**Finding the biaxial strain in the (0001) plane that gives Ti (hcp) the wanted maximum zone-centre phonon frequency without LO shift**

Goal: find the biaxial strain in the (0001) plane at which Ti (hcp) has a maximum zone-centre phonon frequency without LO shift of 231.92 cm⁻¹, give or take 1.00 cm⁻¹. Method: LDA in SIESTA. The runs are limited to the following settings: 0, +0.8, +1.6 and +2.4 %.

Starting at 0 % gives 211.03 cm⁻¹.

First run: an extreme setting, and the value is too low. There is nothing further out in that direction, so the search moves the other way. +1.6 % gives 224.31 cm⁻¹.

Drawing a straight line through the last two results puts the target near +2.52 %. I ran the nearest setting, +2.4 %, and got 231.55 cm⁻¹.

That is within the tolerance, so the search stops here.